**Determination of the strain along [100] under uniaxial stress that gives Sn4PbSe5 (I4/mmm) a prescribed volume per atom**

This entry determines the strain along [100] under uniaxial stress at which Sn4PbSe5 (I4/mmm) attains a volume per atom of 26.681 Å³, within a tolerance of 0.010 Å³. The calculations use PET-OMAD-S and were run in UPET 0.3.1. Calculations can be performed only at the following settings: -2.4, -1.2, 0, +1.2 and +2.4 %.

The search begins at 0 %, where the value obtained is 26.719 Å³. The value obtained so far is too high. Since stretching a crystal usually gives it more volume, the next run is made at -2.4 %, which gives 26.556 Å³. With the target between the values found at -2.4 % and 0 %, the search continues at -1.2 %, which gives 26.648 Å³. The target of 26.681 Å³ lies between the results for the neighbouring settings -1.2 % and 0 %, but neither result is within the tolerance. The closer of the two is -1.2 %, with 26.648 Å³. A straight line between the two results reaches the target at about -0.6 %.